**A target electron affinity among films that contain arsenic**

The search covers 12 films that contain arsenic. The goal is an electron affinity within 0.050 eV of 4.347 eV, computed with PBEsol in VASP for one candidate after another.

Each candidate's band gap is already available from earlier calculations, as shown here.

```
candidate	crystal structure	film	band gap (eV)
Ga3InSb2AsP(010)	Cm	4.2 Å	1.29
Al4GaAs5(100)	Imm2	6.0 Å	0.20
Ga2AsCl(100)	Pmn2_1	6.0 Å	0.68
Ga4SbAsP2(11-20)	R3m	10.0 Å	0.57
In2SbAs(010)	Cm	20.1 Å	0.30
Ga2In3Sb2As3(11-20)	R3m	4.3 Å	1.28
Al2GaAsP2(010)	Imm2	3.9 Å	1.85
Mg2AsI(11-20)	R3m	6.6 Å	1.35
Al2Ga2InAs5(11-20)	R3m	6.1 Å	0.23
GaIn4Sb3As2(11-20)	R3m	8.9 Å	0.78
Al2B2SbAs3(010)	Cm	3.7 Å	1.25
AlGa2AsP2(11-20)	P3m1	3.9 Å	1.80
```

Among films that contain arsenic, a larger band gap has mostly gone with a smaller electron affinity in earlier results, and the search uses this.

For Al4GaAs5(100), the first candidate, the calculated electron affinity is 5.100 eV. The result lies above the target. A crystal with a larger band gap comes next, Al2B2SbAs3(010) (1.25 eV), and gives 4.020 eV. By a linear estimate, the target corresponds to a band gap of about 0.93 eV. The next candidate is GaIn4Sb3As2(11-20), nearest at 0.78 eV, which gives 3.911 eV. GaIn4Sb3As2(11-20) goes against the rule of thumb, since its result lies further from the target. The band gap alone does not decide the outcome. Since the value falls short of the target, we pick In2SbAs(010), with a smaller band gap of 0.30 eV. Its result is 4.351 eV. The result meets the target, so this crystal ends the search.